### Adjusting the strain along [0001] under uniaxial stress to set the minimum direct gap of SiC (wurtzite)

We sought the strain along [0001] under uniaxial stress at which SiC (wurtzite) had a minimum direct gap of 3.876 eV, within 0.006 eV, and answered the question with LDA in CP2K. No settings other than -1.5, -1, -0.5 and 0 % could be used for the runs.

The value obtained in the first run, at 0 %, was 3.986 eV. The first run used the extreme setting at one end of the available range, and its value was already too high. Only settings on one side of it could therefore bring the value down, and the next run used -0.5 %, which gave 3.949 eV. The last two runs, joined by a straight line, pointed to about -1.49 %. The next run was therefore made at -1.5 %, the nearest setting available, and gave 3.872 eV. With this value inside the tolerance, the search was complete after three runs.